### Share of Zn replaced by Cd as a control on the lattice parameter c of Zn4SeS3 (Cm)

The task: find the share of Zn replaced by Cd at which Zn4SeS3 (Cm) has a lattice parameter c of 6.92 Å, within 0.03 Å. We calculate with optB88-vdW in CP2K. Here the calculation accepts only a few settings, namely 0, 25, 50, 75 and 100 %.

Our first setting is 0 %. It gives 6.76 Å. Our first choice is the setting at one end of the range, and the result is too low. Only one side is left to search. We continue with 25 %, which gives 6.93 Å. That value lies close enough to the target, 6.92 Å, and we stop after two runs.